The pressure at which HfRh3 (Cu3Au type) reaches a target Fermi velocity

We want to find the pressure at which the Fermi velocity of HfRh3 (Cu3Au type) reaches 4.344 ×10⁵ m/s, within 0.010 ×10⁵ m/s. To answer this, we run calculations with RPBE in GPAW 26.7.0. Our runs are limited to the settings 0, 4, 8 and 12 GPa.

We begin with a run at 0 GPa, which gives 4.066 ×10⁵ m/s. I start at one end of the range, and the result falls short. This leaves settings on one side only. With 4 GPa, the value becomes 4.161 ×10⁵ m/s. A linear estimate from the last two points puts the target at about 11.7 GPa. The closest setting available is 12 GPa, and it yields 4.340 ×10⁵ m/s. This lies within the tolerance of the target, so the search ends after three runs.